At which biaxial strain in its plane does the minimum direct gap of Mo2SeS3 (single layer) come to 1.70 eV, within 0.01 eV? We answer this with PBE calculations in VASP 6.6.1. Calculations are available only at -0.8, 0, +0.8 and +1.6 %.

We begin at 0 %, which gives 1.61 eV. Since the result falls short of the target and the direction of change is not yet known, a second run follows at +0.8 %, yielding 1.53 eV. The linear estimate from the last two runs places the target near -0.90 %. We run at -0.8 %, the closest available setting, and obtain 1.69 eV. With this, the search for 1.70 eV is complete after three runs.